Finding the biaxial strain in the (0001) plane that gives Si4GeSn3 (R3m) a chosen mean nearest-neighbour distance

Using PET-MAD-S 1.6 in UPET, we look for the biaxial strain in the (0001) plane that gives Si4GeSn3 (R3m) a mean nearest-neighbour distance of 2.4860 Å, within 0.0010 Å. For this question the available settings are -1.6, -0.8, 0, +0.8 and +1.6 %, and the answer must be drawn from among them.

Starting at 0 %, we find 2.4985 Å. The value so far is too high. Since stretching a crystal usually moves its atoms apart, the next setting lies on the side that corrects this, and it is -0.8 %. It gives 2.4920 Å. A linear estimate from the last two runs places the target near -1.54 %. We take the nearest available setting, -1.6 %, and obtain 2.4857 Å. That is within the tolerance, and the search stops here.